This section describes a search among 10 crystals of three elements for a minimum direct gap of 5.08 eV, allowing 0.10 eV. Candidates are calculated one at a time with LAK in VASP. The crystal structures used here had been relaxed beforehand with PBEsol. For every candidate we already know the mean atomic mass, as given in the following table.

\begin{tabular}{lrr}
\hline
candidate & structure & mean atomic mass (u) \\
\hline
Cd2SeS & R3m & 84 \\
Mg2SeS & R3m & 40 \\
LaAlO3 & cubic perovskite & 43 \\
CsPbI3 & cubic perovskite & 144 \\
Hf3Ge3N8 & P-6 & 62 \\
HfTi3O8 & C222 & 38 \\
InTlS2 & R-3m & 96 \\
MgSiAs2 & I-42d & 51 \\
YSc3O6 & R3 & 32 \\
NiCO3 & R-3c & 24 \\
\hline
\end{tabular}

For crystals of three elements, earlier results indicate that the minimum direct gap is mostly smaller where the mean atomic mass is higher. The choice of candidates follows this trend. The first candidate is Cd2SeS. Its minimum direct gap is 1.52 eV. To raise the value, the next candidate is YSc3O6, with a lower mean atomic mass, namely 32 u. Its result is 5.09 eV. This is close enough to the target of 5.08 eV, so this is the crystal we set out to find.